# Screening crystals of space group P2/m that contain phosphorus for a chosen volume per atom

Among 12 crystals of space group P2/m that contain phosphorus, one with a volume per atom of 19.653 Å³, within 0.400 Å³, is sought. Candidates are calculated one at a time with PBEsol in VASP 6.6.1.

The mean atomic mass of each candidate is already known:

| candidate | mean atomic mass (u) |
|---|---|
| Bi4P4TeS5 | 89.12 |
| Y2Sc2AlInP6 | 49.61 |
| AlSbP2I2 | 77.42 |
| FeNiP4 | 39.74 |
| OsAsP | 98.71 |
| SnPbPBr | 109.20 |
| Lu4Sb2AsP | 131.16 |
| BaCaMg4P4 | 39.85 |
| Sr2ZrHfP4 | 71.11 |
| NaLaZn4P4 | 54.73 |
| AlSbP2F2 | 41.45 |
| Ga3SbP2 | 65.48 |

The choice is guided by earlier results for crystals of space group P2/m that contain phosphorus: where the mean atomic mass is higher, the volume per atom is mostly larger as well. The first candidate is AlSbP2F2, with a volume per atom of 18.635 Å³. The value is too low, so Y2Sc2AlInP6 is tried next for its higher mean atomic mass of 49.61 u. It gives 19.625 Å³. The search therefore ends here with the crystal sought.